Search over pressure for a target density in SrAl2Si2 (P-3m1)

For SrAl2Si2 (P-3m1), we vary the pressure until the density matches 2.878 g/cm³ within 0.007 g/cm³. All runs use PW91 in GPAW 26.7.0. The available settings are limited to 0, 1, 2 and 3 GPa.

We start at 3 GPa and obtain 3.016 g/cm³. So far the result is too high. From physics, pressure raises the density. This points to 2 GPa, and the run gives 2.972 g/cm³. A linear estimate from the last two runs places the target near -0.1 GPa. We run the closest available setting, 0 GPa, and obtain 2.878 g/cm³. The search therefore ends after three runs, since the result falls within the tolerance.